# Selection of a crystal with a target minimum direct gap from crystals of space group Pm

A minimum direct gap of 0.38 eV, within 0.04 eV, is the target of this search among 13 crystals of space group Pm. For each candidate, the minimum direct gap is obtained from a separate r2SCAN+rVV10 calculation in VASP.

For each candidate, the volume per atom obtained in earlier calculations is shown below.

| candidate | volume per atom (Å³) |
|---|---|
| Ge4TeSeS2 | 23.627 |
| HfSn3SeS7 | 23.367 |
| Al2In2AsP3 | 23.409 |
| PtSnSe2S2 | 22.328 |
| GeBiSbTe4 | 32.063 |
| Pb4TeSe2S | 30.206 |
| GeSnSe2 | 25.533 |
| Ge4TeSe2S | 24.297 |
| Ge4Te3S | 26.036 |
| SnSeS | 24.718 |
| Sn4TeSe2S | 28.079 |
| Sn2SeS3 | 23.881 |
| Ga6Sb3As2P | 24.965 |

Candidates are selected using a trend found in earlier results for crystals of space group Pm: those with a larger volume per atom mostly have a smaller minimum direct gap.

As the first candidate, Al2In2AsP3 is calculated, and its minimum direct gap comes out as 1.37 eV. A larger volume per atom is sought in the next candidate because the last result lies above the target. This leads to Pb4TeSe2S, with 30.206 Å³, which gives 0.56 eV. From the last two results, a linear estimate points to a volume per atom of roughly 31.716 Å³. Among those left, GeBiSbTe4 is closest with 32.063 Å³. It returns 0.37 eV. This is within the tolerance around the target of 0.38 eV, so this crystal is the one sought. The search is ended after three runs.